Which of 8 crystals that contain titanium has a formation energy of -0.60 eV/atom, within 0.04 eV/atom? The formation energy is calculated with PET-OMAD-S in UPET, one candidate at a time. The mean nearest-neighbour distance of each candidate is known from earlier calculations and is listed below.

| candidate | structure | mean nearest-neighbour distance (Å) |
|---|---|---|
| TiTa2NbN4 | I-4m2 | 2.16 |
| TiTaAl2 | I4/mmm | 2.79 |
| TiSb | NiAs type | 2.77 |
| Ti2N | R-3m | 2.06 |
| Zr3TiN4 | Imma | 2.19 |
| TiAgPd2 | Heusler | 2.71 |
| TiRuCN | R3m | 2.03 |
| Ti2Mo2CN | Imm2 | 2.03 |

For crystals that contain titanium, earlier results link a larger mean nearest-neighbour distance to a higher formation energy in most cases. The choice of the next candidate follows this trend.

The calculation for Zr3TiN4 comes first and yields -1.93 eV/atom.

Too low, so the search moves to a larger mean nearest-neighbour distance. The choice is TiTaAl2, with 2.79 Å, which gives -0.34 eV/atom.

A straight line through the two latest results gives about 2.69 Å for the mean nearest-neighbour distance. The nearest candidate left, TiAgPd2 at 2.71 Å, gives -0.37 eV/atom.

The search ends without a match. From the results so far and the rule that guided the search, the wanted crystal should have a mean nearest-neighbour distance between 2.19 Å and 2.71 Å, yet no untried candidate falls in that range. The closest result was -0.37 eV/atom, for TiAgPd2.